## A worked example: setting the volume per atom of FeSe2 (Pnnm) through the strain along [010] under uniaxial stress

We wish to determine the strain along [010] under uniaxial stress that brings the volume per atom of FeSe2 (Pnnm) to 16.73 Å³, to within 0.02 Å³. The calculations are made in UPET with PET-OMat-S. In the present case, a calculation can be run at -1.2, 0, +1.2 and +2.4 % only.

At 0 %, the calculated value is 16.59 Å³.

The value so far is too low. We know that stretching a crystal usually gives it more volume, so the next setting to try is +2.4 %. It gives 16.85 Å³.

Assuming a straight line through the two most recent points, we expect the target at about +1.3 %. The run at +1.2 %, the nearest available setting, gives 16.72 Å³.

The value agrees with the target of 16.73 Å³ within the tolerance, which concludes the search after three runs.